To find the strain along [0001] under uniaxial stress at which NbMoN2 (P-3m1) has a density of 8.905 g/cm³ (within 0.010 g/cm³), I ran PET-OMAD-S calculations in UPET 0.3.1. The set of possible settings is fixed: -4.5, -3, -1.5 and 0 %.

Starting at 0 %, the result is 8.829 g/cm³. So far the value is too low. The next setting follows from the fact that stretching a crystal usually lowers its density, which points to -1.5 %. Its result is 8.884 g/cm³. The direction was right, but the step was too small. Going further to -4.5 % gives 8.978 g/cm³. The target is bracketed by -4.5 % and -1.5 %. A run at -3 %, in between, gives 8.935 g/cm³. No available setting hits 8.905 g/cm³ within the tolerance. The target falls between -3 % and -1.5 %, and of these -1.5 % comes closest with 8.884 g/cm³. Linear interpolation between them puts the target at roughly -2.1 %.